**Finding a crystal with a chosen maximum gap near the Fermi level among point defects in crystals that contain magnesium**

The target is a maximum gap near the Fermi level of 1.1 eV, within 0.2 eV, among 11 point defects in crystals that contain magnesium. Calculations with r2SCAN in VASP 6.6.1 were done for one candidate at a time.

For each of the candidates, the distance to the site's neighbours is known from previous calculations. These values are given below.

<table>
<tr><th>candidate</th><th>crystal structure</th><th>defect</th><th>mean distance to neighbours (Å)</th></tr>
<tr><td>MgGeP2</td><td>I-42d</td><td>Bi-doped, cell of 32 atoms</td><td>2.67</td></tr>
<tr><td>MgHgTeSe</td><td>R3m</td><td>Cu-doped, cell of 28 atoms</td><td>2.49</td></tr>
<tr><td>Mg7ZnO8</td><td>P2/m</td><td>As-doped, cell of 32 atoms</td><td>2.36</td></tr>
<tr><td>Mg6ZnO7</td><td>C2/m</td><td>Ga-doped, cell of 42 atoms</td><td>2.13</td></tr>
<tr><td>MgZn2O3</td><td>R3</td><td>8.33% Cl</td><td>2.48</td></tr>
<tr><td>Mg2SiGeO6</td><td>R3</td><td>Ga-doped, cell of 40 atoms</td><td>1.97</td></tr>
<tr><td>Mg2Zn3O5</td><td>R3m</td><td>Ag-doped, cell of 30 atoms</td><td>2.21</td></tr>
<tr><td>LiMgP</td><td>half-Heusler</td><td>As-doped, cell of 48 atoms</td><td>2.63</td></tr>
<tr><td>KMgF3</td><td>cubic perovskite</td><td>25% Cu</td><td>2.02</td></tr>
<tr><td>MgTiO3</td><td>R3c</td><td>Ta-doped, cell of 40 atoms</td><td>1.92</td></tr>
<tr><td>MgO</td><td>rock salt</td><td>6.25% Ga</td><td>2.19</td></tr>
</table>

The choice of candidates was guided by earlier results for point defects in crystals that contain magnesium, in which a larger distance to the site's neighbours is mostly accompanied by a smaller maximum gap near the Fermi level. The calculation for MgO with 6.25% Ga, the first candidate, gives 3.8 eV. Since the result is too high, I moved to Bi-doped MgGeP2, whose distance to the site's neighbours is larger at 2.67 Å, and this gives 0.7 eV. A linear estimate based on the last two results suggests a distance to the site's neighbours of about 2.61 Å. Of the remaining crystals, As-doped LiMgP (2.63 Å) lies nearest to this, and its result is 1.8 eV. The search therefore ended without a match. On the basis of the results so far and the rule guiding the search, the crystal being sought should have a distance to the site's neighbours between 2.63 Å and 2.67 Å, yet none of the untried candidates falls within that range. The closest result was that of Bi-doped MgGeP2, at 0.7 eV.